To locate the pressure that brings the minimum optical phonon frequency of TiAl (P4/mmm) to 286.04 cm⁻¹ (tolerance 2.00 cm⁻¹), we carried out a series of LDA calculations with CP2K. Calculations are available only at the following settings: 0, 5, 10, 15 and 20 GPa.

We began at 15 GPa, which yields 310.66 cm⁻¹. As the result lies above the target and a single run does not indicate which way to proceed, we tried 5 GPa, which gives 286.24 cm⁻¹. The result is within the tolerance, so no further runs were required.